### The formation energy of crystals that contain vanadium and the choice of a candidate

Which of 10 crystals that contain vanadium has a formation energy of -0.4219 eV/atom, within 0.1000 eV/atom? The formation energy is calculated with r2SCAN in VASP 6.6.1, one candidate at a time.

The mean nearest-neighbour distance of every candidate is known from previous calculations and is tabulated as follows.

<table>
<tr><th>candidate</th><th>mean nearest-neighbour distance (Å)</th></tr>
<tr><td>VMoGe4 (Pmc2_1)</td><td>2.57</td></tr>
<tr><td>Ta4V6SiPb (P-3m1)</td><td>2.61</td></tr>
<tr><td>VB2 (P6/mmm)</td><td>1.91</td></tr>
<tr><td>HfVW2O8 (P-4m2)</td><td>1.97</td></tr>
<tr><td>TiTaVWC2 (Pm)</td><td>2.10</td></tr>
<tr><td>TaNb2VC2 (Cm)</td><td>2.12</td></tr>
<tr><td>VWC2 (Pmm2)</td><td>2.15</td></tr>
<tr><td>NbVAg2O6 (Fm-3m)</td><td>2.06</td></tr>
<tr><td>Ti2VWO8 (Cmm2)</td><td>1.94</td></tr>
<tr><td>Ti2V2PdSi3 (Pmmm)</td><td>2.56</td></tr>
</table>

Previous calculations on crystals that contain vanadium show a tendency for the formation energy to be higher when the mean nearest-neighbour distance is larger, and this informs the selection.

First, NbVAg2O6 is calculated, giving -1.8979 eV/atom. This is too low, so a crystal with a larger mean nearest-neighbour distance is taken next: Ti2V2PdSi3, whose mean nearest-neighbour distance is 2.56 Å. It gives -0.4827 eV/atom. The target is met by Ti2V2PdSi3, with a value of -0.4827 eV/atom.